Which of 11 crystals of three elements has an effective electron mass of 0.6 mₑ, within 0.1 mₑ? To find out, we calculate the effective electron mass with PBEsol in the unnamed code, one candidate at a time.

Before starting, it helps to look at the minimum direct gap of the candidates, which earlier calculations have already provided.

```
candidate         structure  minimum direct gap (eV)
Ca2PtO4                Pbam                    1.371
Al7Sb6As                R3m                    0.428
ZnGeO2                 R-3m                    0.590
K5AgTe3               P-62m                    1.183
MgWO4                  P2/c                    3.465
ScInO3                   Cm                    2.507
Sc4GaN5                Immm                    0.747
ZrSi2O6                C222                    5.290
Rb2PbO3                Cmcm                    1.344
CsBaI3     cubic perovskite                    3.676
MgSiO3               P2_1/c                    4.678
```

For crystals of three elements, earlier results show that the minimum direct gap and the effective electron mass mostly rise together, so that a larger minimum direct gap goes with a larger effective electron mass. We used this trend to pick the next candidate.

The first candidate is MgSiO3, and its effective electron mass comes out as 0.4 mₑ.

Since we are below the target, we look for a larger minimum direct gap. For ZrSi2O6 it is 5.290 eV, and the result is 0.6 mₑ.

This crystal fulfils the target of 0.6 mₑ. It is the one we were looking for, found after two runs.